Runs with PET-OMat-S+D3(BJ) in UPET are used to find the biaxial strain in the (100) plane at which HfPtS4 (P2/m) reaches a volume per atom of 20.11 Å³. A deviation of up to 0.03 Å³ is accepted. We can run at 0, +0.8, +1.6 and +2.4 %. No other settings are possible.

The search begins with a run at 0 %, which gives 19.87 Å³. So far the result is too low. Since stretching a crystal usually gives it more volume, the next run uses +1.6 %. The result is 20.16 Å³. The target lies between the results at 0 % and +1.6 %. The next run is at +0.8 %, between the two. It gives 20.03 Å³. Neither +0.8 % nor +1.6 % gives a result within the tolerance. Their results lie on either side of 20.11 Å³. Of the two, +1.6 % comes closer, with 20.16 Å³. A straight line through both results meets the target at about +1.29 %.